Matching a required formation energy within crystals that contain magnesium

The question is which of these 11 crystals that contain magnesium has a formation energy of −0.3927 eV/atom, within 0.0900 eV/atom. The formation energy is calculated with PBEsol in the unnamed code, one candidate at a time. Earlier calculations give the volume per atom for every candidate, listed below.

```
candidate,structure,volume per atom (Å³)
SrMg2Si2,P-3m1,25.4
Li4MgZnSiGeO8,Pm,10.4
Mg4As2Te,P-6m2,29.4
Mg2InCuS4,I-42m,21.6
MgCd5Se3S3,P3m1,26.0
MgHfSi,P6_3/mmc,17.3
LiMgPt6,P4/mmm,14.5
Mg2Zn2SeS3,P3m1,21.6
La2MgHfO6,R-3,12.9
Mg2Si,antifluorite,21.1
Mg5Cd2O7,C2/m,10.5
```

Among crystals that contain magnesium, a larger volume per atom has mostly gone with a higher formation energy in earlier results, so the next candidate is chosen accordingly. The first candidate is Mg5Cd2O7, with a formation energy of −2.2123 eV/atom. Too low. The next candidate is Mg2InCuS4, whose volume per atom is larger at 21.6 Å³, and it gives −0.9568 eV/atom. The straight line through the two most recent results crosses the target at a volume per atom of about 26.6 Å³. MgCd5Se3S3, at 26.0 Å³, is the closest candidate left and gives −0.7130 eV/atom. The last result lies below the target. Going to a larger volume per atom, the choice is Mg4As2Te with 29.4 Å³, giving −0.4221 eV/atom. This is close enough to −0.3927 eV/atom, and the search ends here after four runs.